For a set of 11 crystals of two elements, a candidate with a shortest interatomic distance of 2.760 Å, within 0.030 Å, was sought. The calculations were performed with the unnamed code and PBEsol, one candidate at a time.

The following table gives the known mean atomic mass for each candidate.

\begin{tabular}{lr}
\hline
candidate & mean atomic mass (u) \\
\hline
AlCo (CsCl type) & 42.96 \\
MoS2 (fluorite) & 53.36 \\
BeCo (CsCl type) & 33.97 \\
AlCu (C2/m) & 45.26 \\
Bi2Pt (Pa-3) & 204.35 \\
Ga2S3 (Cc) & 47.13 \\
GeF4 (I-43m) & 29.72 \\
Fe3B (Pnma) & 44.59 \\
CrSe (CsCl type) & 65.48 \\
YFe2 (cubic Laves) & 66.87 \\
MnIr (P4/mmm) & 123.58 \\
\hline
\end{tabular}

Candidates were selected with the help of earlier results for crystals of two elements, which show that a higher mean atomic mass mostly coincides with a larger shortest interatomic distance.

1. A value of 2.205 Å was obtained for the first candidate, Ga2S3.
2. As the value was too low, MnIr was taken next because of its higher mean atomic mass of 123.58 u. A value of 2.589 Å was obtained.
3. This result is too low, so a crystal with a higher mean atomic mass was chosen next: Bi2Pt, whose mean atomic mass is 204.35 u. It gave 2.777 Å.

Agreement within the tolerance was thereby obtained, and the search among the crystals was ended after three runs.